Calculations with r2SCAN+rVV10 in VASP 6.6.1 were used to find the pressure at which the Fermi velocity of Fe2AsI (R3m) is 3.10 ×10⁵ m/s, within 0.04 ×10⁵ m/s. Before these calculations, all crystal structures were relaxed with rev-vdW-DF2. The setting can only take the values 0, 1.5, 3, 4.5 and 6 GPa.

A first run at 4.5 GPa yields 2.92 ×10⁵ m/s. The value is below target. To find the direction, a second run at 3 GPa gives 2.67 ×10⁵ m/s.

Fitting a line through the last two results puts the target near 5.6 GPa. I ran the nearest setting, 6 GPa: 3.13 ×10⁵ m/s. That is close enough to 3.10 ×10⁵ m/s to be within the tolerance, so no further runs are needed.